The task: find, among 11 crystals that contain nickel, a crystal whose net spin moment per atom comes within 0.1 μB of 1.2 μB. VASP 6.6.1 computes one candidate after the other with PBE. From earlier calculations, the mean nearest-neighbour distance of each candidate is known. The values are as follows.

| candidate | structure | mean nearest-neighbour distance (Å) |
|---|---|---|
| Co3NiCu4 | P4/mmm | 2.474 |
| MnFe2Ni7Pd2 | Pmm2 | 2.534 |
| AlFeNiAg | F-43m | 2.617 |
| CoNi3N | R3m | 1.744 |
| Fe3NiB4 | Pm | 1.958 |
| LuNiAg2O4 | C2/m | 2.037 |
| LiNi2AgO4 | P2/m | 2.010 |
| NaNiCuS2 | P3m1 | 2.406 |
| Cr2NiO4 | Imma | 1.972 |
| FeCo2Ni2 | I4/mmm | 2.471 |
| MnFe4CoNi2 | P4/mmm | 2.467 |

For crystals that contain nickel, earlier results link the two properties: where the mean nearest-neighbour distance is larger, the net spin moment per atom is mostly larger too. That pattern steers the search.

For LuNiAg2O4, the first candidate, the calculation returns 0.1 μB. Too low. We turn to MnFe2Ni7Pd2, whose mean nearest-neighbour distance is larger at 2.534 Å, and obtain 1.2 μB. The result meets the target of 1.2 μB, so this crystal is the answer.